Aim: find the biaxial strain in the (001) plane at which PbBr2 (rutile) has a strain normal to the plane of 1.270 %, within 0.100 %, using PBEsol in VASP. Runs are possible only at -1, -0.5, +0.5 and +1 %.

Starting at +0.5 % gives −0.641 %. Because a crystal that is stretched in a plane usually gets thinner across it, a value that is too low points to −1 % as the next setting. It gives 1.321 %. This is within tolerance of the target, so the search ends. By interpolation between runs, the value 1.270 % falls at about −0.961 %.